The aim here is to find at which strain along [0001] under uniaxial stress the band gap of Ga3InN4 (P3m1) comes to 0.88 eV, within 0.01 eV. I answer this with PBE+D4 calculations in VASP. Calculations can be carried out only at the following settings: -3, -2, -1 and 0 %.

I began at -2 % and obtained 0.82 eV. The result is too low, but one point cannot show the direction of change, so I added a run at 0 %. This gave 0.68 eV. From a linear estimate through the last two points, the target should lie at roughly -2.9 %. I chose -3 % as the nearest available setting, which gave 0.88 eV. With this value inside the tolerance, I stopped the search after three runs in total.